The goal is a formation energy of -0.7298 eV/atom, within 0.0400 eV/atom. There are 13 crystals that contain mercury to choose from, and each is calculated with PBEsol in GPAW 26.7.0 only when needed. Known in advance is the mean atomic mass of each candidate, as listed here:

```
candidate,structure,mean atomic mass (u)
SrCaHg4Bi4,P2/m,176.6
MgHgSi2S6,R3,47.3
HgAl2Se4,I-4,81.5
Rb2Hg7,P-3m1,175.0
BeHgS2,R3m,68.4
MgCd2HgS4,P1,72.2
ZnHg5Te6,P31m,152.8
Ti2HgSn,Pmmm,103.8
Hg4TeSe3,Pmm2,145.9
Zn2Hg2Se3S,Pm,100.1
Zn3HgSe4,P3m1,89.1
TiHgO3,Imma,59.3
Mg5HgS6,P3m1,42.9
```

To pick the next candidate, we use a trend seen in earlier results for crystals that contain mercury: a higher mean atomic mass mostly comes with a higher formation energy. First, Ti2HgSn is calculated, giving -0.2590 eV/atom. Since the result is too high, we pick a crystal with a lower mean atomic mass, namely TiHgO3 (59.3 u), and get -1.9469 eV/atom. The last two results, joined by a straight line, point to a mean atomic mass of about 91.4 u. Of those left, Zn3HgSe4 with 89.1 u is nearest. It yields -0.5310 eV/atom. Next, a linear estimate from the last two results gives a mean atomic mass of about 84.9 u, so HgAl2Se4 (81.5 u) is calculated. It gives -0.6743 eV/atom. Too high. A lower mean atomic mass is needed, so MgCd2HgS4 (72.2 u) is next, giving -0.7303 eV/atom. Since the result lies within the tolerance, the search is over and this crystal is the one sought.